Picking one of the films with (11-20) faces by its ionisation energy

Our candidates are 9 films with (11-20) faces. The goal is an ionisation energy of 5.131 eV, within 0.040 eV. Each calculation uses LDA in CP2K and covers one crystal. Before these calculations, the structures had been relaxed with r2SCAN. From earlier calculations, each candidate has a known band gap. The table collects them.

```
candidate,crystal structure,film,band gap (eV)
ZnCdHgTe3(11-20),P3m1,9.0 Å,1.2
CdPb4Te4S(11-20),R3m,4.4 Å,1.1
AlGa2As3(11-20),P3m1,8.0 Å,1.1
Zn2CdSe3(11-20),P3m1,4.1 Å,2.2
InAgSe2(11-20),P3m1,4.3 Å,1.7
Ga3In2SbAs4(11-20),R3m,4.2 Å,1.4
AlInO3(11-20),R3m,6.5 Å,1.5
Zn2Cd2HgS5(11-20),R3m,8.0 Å,1.6
ZnHg4Te5(11-20),R3m,6.8 Å,1.0
```

To choose, we use what earlier results show for films with (11-20) faces. Those with a larger band gap mostly have a higher ionisation energy as well.

First up is AlInO3(11-20), with an ionisation energy of 6.784 eV.

Too high. The next candidate should have a smaller band gap. We choose ZnHg4Te5(11-20), whose band gap is 1.0 eV, and get 5.152 eV.

This is the crystal we were looking for.